The aim is to find the shear strain between [100] and [010] at which the band gap of Ge2SiN4 (Cc) reaches 2.240 eV within 0.007 eV. Each run uses optB86b-vdW in VASP. All crystal structures had previously been relaxed using PBE. Only the settings 0, +1.2, +2.4 and +3.6 % are available for calculation.

Run 1 is at +2.4 % and gives 2.312 eV. This value is too high. One run does not show which way to move, so a second run is made at +3.6 %. It gives 2.240 eV. The target is met within the tolerance. The search ends with this run.